### Search among crystals of space group P3m1 for a crystal with a given effective hole mass

Aim: a crystal among 9 crystals of space group P3m1 with an effective hole mass of 0.75 mₑ, within 0.03 mₑ. Method: PBE in VASP, one candidate at a time. Earlier calculations give the following minimum direct gap for the candidates.

| candidate | minimum direct gap (eV) |
|---|---|
| Sc5AlIn2N8 | 1.50 |
| GaBP2 | 0.96 |
| AlGa5In2N8 | 0.53 |
| Cd3HgS4 | 0.52 |
| InB2PN2 | 0.30 |
| Al5GaSb6 | 0.57 |
| Na2LiBr2Cl | 4.29 |
| GaIn5P6 | 0.36 |
| ScAl4GaN6 | 3.08 |

Among crystals of space group P3m1, a larger minimum direct gap has mostly gone with a larger effective hole mass in earlier results. I let this guide my choice.

1. I begin with GaIn5P6 and obtain an effective hole mass of 0.12 mₑ.
2. With the result below the target, I go to a larger minimum direct gap and calculate ScAl4GaN6 (3.08 eV). It gives 0.76 mₑ.

This crystal is the one I was looking for, so the search ends here.